A crystal with a wanted elastic constant C12 among crystals that contain tin

Using UPET 0.3.1 and PET-MAD-S 1.6, the elastic constant C12 of 10 crystals that contain tin is calculated candidate by candidate until one reaches 51.45 GPa within 3.00 GPa.

Before starting, we collect the mean nearest-neighbour distance of each candidate from earlier calculations in a table.

| candidate | mean nearest-neighbour distance (Å) |
|---|---|
| HfSi2SnC2 (P3m1) | 2.11 |
| Al5GeSn2 (P3m1) | 2.73 |
| Cd3Pt2Sn (R3m) | 2.74 |
| Si2GeSnC2 (I-4m2) | 2.07 |
| Cs2SnPbCl6 (Fm-3m) | 3.03 |
| KSn2As2 (R-3m) | 2.83 |
| SnSiO4 (F-43m) | 1.66 |
| TaSi8SnC10 (R3m) | 1.90 |
| Cu2AgSn (Heusler) | 2.73 |
| ScCuSn (half-Heusler) | 2.68 |

Among crystals that contain tin, earlier results show that the elastic constant C12 is mostly lower where the mean nearest-neighbour distance is larger. This rule guides the search. For TaSi8SnC10, the first candidate, the result is 97.24 GPa. To bring the value down, ScCuSn is calculated (mean nearest-neighbour distance 2.68 Å, larger): 53.04 GPa. With this crystal the search ends after two runs.